Calculations with HSE06@PBE in GPAW locate the pressure that brings the band gap of Na2Se (antifluorite) to 3.186 eV, within 0.020 eV. Structural relaxation preceded the calculations and was done with PBEsol. Results are available solely for 0, 1, 2 and 3 GPa.

The search starts at 1 GPa, with 3.075 eV. The result falls short of the target, and a single run fixes no direction, so a trial at 2 GPa is made, giving 3.180 eV. The target of 3.186 eV is thus met within the tolerance.